Finding a wanted maximum gap near the Fermi level among iodine-doped crystals

This search asks which of 10 iodine-doped crystals has a maximum gap near the Fermi level of 0.58 eV to within 0.02 eV. Candidates are calculated one by one with rev-vdW-DF2, using VASP.

The distance to the site's neighbours of each candidate is known from previous calculations and is given in the table.

```
candidate   crystal structure                     defect  mean distance to neighbours (Å)
W2Se3S                   P3m1  I-doped, cell of 24 atoms                            2.777
H6C6Br3N               P2_1/m  I-doped, cell of 32 atoms                            2.117
MoTe2                P6_3/mmc  I-doped, cell of 24 atoms                            2.773
Ga2SeS                    R3m  I-doped, cell of 28 atoms                            2.781
GeBi3SbTe7               P3m1  I-doped, cell of 36 atoms                            3.260
Bi2Te3                   R-3m  I-doped, cell of 35 atoms                            3.276
WMoTe2Se2                P3m1  I-doped, cell of 24 atoms                            2.777
W2SeS3                   P3m1  I-doped, cell of 24 atoms                            2.804
WTe2                 P6_3/mmc  I-doped, cell of 24 atoms                            2.781
Sn2SeS3                  P3m1  I-doped, cell of 24 atoms                            3.039
```

For iodine-doped crystals, earlier results suggest that as the distance to the site's neighbours rises, the maximum gap near the Fermi level tends to fall. That helps in choosing which candidate to try.

We start with I-doped Bi2Te3, which gives 0.36 eV. We need a higher value, so we choose I-doped GeBi3SbTe7 with its smaller distance to the site's neighbours of 3.260 Å. It gives 0.31 eV. This goes against the rule of thumb, since I-doped GeBi3SbTe7 moved away from the target. The distance to the site's neighbours is clearly not the only factor, and the search goes on. Since the value is too low, we move to I-doped W2SeS3, which has a smaller distance to the site's neighbours (2.804 Å). The result is 0.55 eV. A straight line through the last two points reaches the target at a distance to the site's neighbours near 2.747 Å. The best match left is I-doped MoTe2, with a distance to the site's neighbours of 2.773 Å, which gives 0.58 eV. This is the crystal we were after, which ends the search after four runs.